Screening crystals that contain vanadium for a target density

This section follows a search through 16 crystals that contain vanadium for a density of 6.879 g/cm³, with a tolerance of 0.200 g/cm³, where each candidate was calculated in turn with PBE+D3(BJ) in VASP 6.6.1.

Known values of the mean atomic mass for all candidates are collected in the following table.

| candidate | mean atomic mass (u) |
|---|---|
| VSbS4 (P-6m2) | 50.16 |
| HfTaVTe6 (P3m1) | 130.66 |
| VSn2Se3S3 (Cm) | 69.05 |
| TaNb2VO10 (Pm) | 41.26 |
| VSn2S6 (P-3m1) | 53.41 |
| V2Se2S (P-3m1) | 58.38 |
| V3WTeSe7 (P3m1) | 84.76 |
| VPtSe2S2 (Pm) | 78.01 |
| VClO (Pmmn) | 34.13 |
| V2O5 (P2_1/m) | 25.98 |
| ZrHfVTe6 (P3m1) | 120.70 |
| VSnSe2S2 (P3m1) | 65.29 |
| ScVSe2O2 (P-6m2) | 47.64 |
| LiV3Se6 (P-3m1) | 63.36 |
| VMo3Se2S6 (Pm) | 57.42 |
| VInSe2O2 (P-6m2) | 59.28 |

Among crystals that contain vanadium, a higher mean atomic mass has mostly gone along with a higher density in earlier results, which served as a guide in this search. The first candidate is HfTaVTe6, whose density comes out as 8.409 g/cm³. Being too high, the result leads to ZrHfVTe6, a candidate with a lower mean atomic mass of 120.70 u. Its calculation gives 7.484 g/cm³. The value is too high, which points to a crystal with a lower mean atomic mass, and V3WTeSe7, whose mean atomic mass is 84.76 u, yields 7.046 g/cm³. With a result of 7.046 g/cm³, V3WTeSe7 meets the target of 6.879 g/cm³, and the search ends after three runs.